Finding the thickness of a film with (0001) faces that gives AlGaO3 (R-3) the wanted electron affinity

Goal: the thickness of a film with (0001) faces that brings the electron affinity of AlGaO3 (R-3) to 3.114 eV, within 0.010 eV. Each run is a calculation with PBEsol in VASP 6.6.1. The calculations can be set up at 4.4, 8.8, 13.3 and 17.7 Å, and at no other settings.

At 17.7 Å the result is 2.871 eV.

The value from the first run, taken at an end of the range, was too low. The settings left to try all lie on the same side of it. Of these, 8.8 Å is next, with a result of 2.962 eV.

The direction was right, the step too short. At 4.4 Å the value is 3.112 eV.

The target of 3.114 eV is now met within the tolerance, so the search ends after three runs.